**Selection by net spin moment per atom within a set of crystals of space group Cmm2**

Using PBEsol in the unnamed plane-wave code, we calculated the net spin moment per atom for one candidate at a time in order to find which of 11 crystals of space group Cmm2 reaches 0.377 μB within 0.020 μB.

Values of mean nearest-neighbour distance for each candidate, taken from earlier calculations, are listed below.

| candidate | mean nearest-neighbour distance (Å) |
|---|---|
| KEuZn5Pd5 | 2.6455 |
| HfTi2MoO8 | 1.9721 |
| Nb2VMoO8 | 1.9666 |
| FeCu3Se2S2 | 2.2549 |
| HfV2WO8 | 1.9371 |
| TaV2WO8 | 1.9373 |
| HfTi2WO8 | 1.9621 |
| Nb2VWO8 | 1.9650 |
| TaNb2VO8 | 1.9959 |
| Zn3CrAs2Cl2 | 2.4269 |
| Ca2Eu2As2O | 2.5856 |

Among crystals of space group Cmm2, earlier results show that a larger mean nearest-neighbour distance generally goes with a larger net spin moment per atom. This trend guided the choice of candidates. The search started with Ca2Eu2As2O, yielding 1.998 μB. The result lies above the target. The next candidate, HfV2WO8, has a smaller mean nearest-neighbour distance (1.9371 Å) and gave 0.331 μB. A straight line through the last two results places the target at a mean nearest-neighbour distance of about 1.9550 Å. Of the remaining candidates, HfTi2WO8 (1.9621 Å) comes closest, and it gave 0.134 μB. The calculation for HfTi2WO8 moved the result in the wrong direction, showing that other factors besides the mean nearest-neighbour distance play a part. The search went on. To raise the value, a candidate with a larger mean nearest-neighbour distance was selected. TaNb2VO8, with 1.9959 Å, gave 0.262 μB. Since the value was too low, FeCu3Se2S2 was calculated next, its mean nearest-neighbour distance of 2.2549 Å being larger. The result was 0.375 μB. As the value lies within the tolerance, this is the crystal sought, found after five runs.